**Matching a target band gap within crystals that contain gallium**

The question is which of 9 crystals that contain gallium has a band gap of 2.84 eV, within 0.10 eV. The band gap is calculated with PW91 in SIESTA, one candidate at a time. The following table gives the volume per atom of the candidates. These values come from earlier calculations.

\begin{tabular}{lrr}
\hline
candidate & structure & volume per atom (Å³) \\
\hline
GaNi6Si2 & P-62m & 11.425 \\
AlGa3O6 & R3 & 9.793 \\
Ga3In2N5 & R3m & 13.654 \\
Ga2InP3 & Cmc2\_1 & 22.954 \\
AlGaO3 & Cm & 10.329 \\
AlGaInSb3 & P3m1 & 32.557 \\
ScGaN2 & R-3m & 10.702 \\
Al2GaInSbAs3 & P2\_1 & 26.733 \\
Al4Ga3As2N5 & R3m & 14.049 \\
\hline
\end{tabular}

Earlier results cover crystals that contain gallium. Within this group, the band gap is mostly smaller when the volume per atom is larger. This trend guides the next choice.

Al2GaInSbAs3 is calculated first. It gives 0.50 eV. The result falls short. The search moves to a smaller volume per atom. The candidate is AlGa3O6, at 9.793 Å³. The result is 2.89 eV. The condition is fulfilled by this crystal. No further candidates are examined.